At what thickness of a film with (001) faces does the surface energy of CoNi2Si6 (Immm) come to 1.570 J/m², within 0.001 J/m²? To find out, we ran PBEsol calculations in GPAW at several settings. Runs are only possible at the following settings: 5.7, 11.4, 17 and 22.7 Å.

A first run at 11.4 Å comes out at 1.572 J/m². Because the result is too high and the trend is not yet known, a second calculation follows at 17 Å, with 1.570 J/m². This meets the tolerance, and the search is finished.